For Sr3SiO (Imma), the biaxial strain in the (100) plane giving a volume per atom of 25.50 Å³ within 0.03 Å³ is located by calculations with r2SCAN in VASP 6.6.1. Calculations are available only at the following settings: -0.5, 0, +0.5 and +1 %.

Run 1 is made at 0 % and gives 25.70 Å³. It is known that stretching a crystal usually gives it more volume. As the value was too high, the search moved to -0.5 %, and the result was 25.50 Å³. This is within the tolerance, and the search was stopped after two runs.